One candidate at a time, the maximum zone-centre phonon frequency without LO shift of 10 crystals of four elements is calculated with PBE in the unnamed code until one lies within 20.00 cm⁻¹ of 557.40 cm⁻¹.

Each candidate's volume per atom, known from earlier calculations, appears in the following table.

```
candidate             volume per atom (Å³)
Sr2SiN2Cl2 (C2/m)                    23.23
LaScAl2O6 (P-3m1)                    12.11
SrZrAg2Te4 (Cmm2)                    32.82
BaAu2PbO4 (C2/m)                     20.22
GaInAs2N4 (P3m1)                     14.25
CaLaTa2O6 (Fm-3m)                    13.26
KHf2TiO6 (Fm-3m)                     13.87
Li2MgSiS4 (Pmn2_1)                   20.50
Cs2ZrBr2F4 (P4/mmm)                  27.98
Sc2Si3N4O3 (P-42_1m)                 11.19
```

The choice draws on earlier results for crystals of four elements: those with a larger volume per atom mostly show a lower maximum zone-centre phonon frequency without LO shift.

Starting with Li2MgSiS4, the calculation gives 520.39 cm⁻¹. This is too low, so a crystal with a smaller volume per atom is next: BaAu2PbO4, with 20.22 Å³. It gives 546.37 cm⁻¹. The target of 557.40 cm⁻¹ is met by BaAu2PbO4, at 546.37 cm⁻¹, after two runs.